How the biaxial strain in the (0001) plane controls the density of states near the Fermi level of FePd (NiAs type)

For FePd (NiAs type), the density of states near the Fermi level depends on the biaxial strain in the (0001) plane. The aim is a density of states near the Fermi level of 0.810 states/eV per atom, within 0.007 states/eV per atom. We calculate it with PBE in CP2K 2026.2. Before these calculations, all structures were relaxed with PBEsol. Calculations are available only at the following settings: -2, -1, 0, +1 and +2 %.

At 0 %, the starting point, the value is 0.775 states/eV per atom. This is too low. One run does not show which way to go. A second run is therefore made at -2 %. It gives 0.702 states/eV per atom. A straight line through the two latest results suggests about +1.0 %. Since +1 % is the nearest setting, we run there. It gives 0.810 states/eV per atom. This lies within the tolerance of the target, so the search ends.

For reference, the runs are listed below in the order in which they were made.

| strain (%) | DOS within 0.2 eV of the Fermi level (states/eV per atom) |
|---|---|
| 0 | 0.775 |
| -2 | 0.702 |
| 1 | 0.810 |